Which of 9 crystals that contain arsenic has a shear modulus of 23.59 GPa, within 0.90 GPa? The shear modulus is calculated with PET-OMat-S+D3(BJ) in UPET, one candidate at a time. From earlier calculations, the mean nearest-neighbour distance of every candidate is already known.

| candidate | mean nearest-neighbour distance (Å) |
|---|---|
| AlGaIn2Sb3As (Amm2) | 2.6245 |
| AlGa7As6P2 (R3) | 2.3996 |
| GaAsP2 (Cm) | 2.3596 |
| K5Sr2As3 (I4/mmm) | 3.3329 |
| Al5AsP4 (Imm2) | 2.3683 |
| B3AsP2 (Imm2) | 1.9618 |
| In5As3N2 (C2) | 2.3269 |
| Al3In3As5P (P3m1) | 2.4888 |
| Hf3Si3As8 (C2) | 2.4663 |

Among crystals that contain arsenic, a larger mean nearest-neighbour distance mostly goes with a lower shear modulus, according to earlier results. The choice of candidate follows this. The search starts with AlGa7As6P2, which gives 45.64 GPa. That lies above the target. Choosing a larger mean nearest-neighbour distance leads to AlGaIn2Sb3As, at 2.6245 Å, which gives 23.89 GPa. This crystal is the one that was looked for, so the search ends here.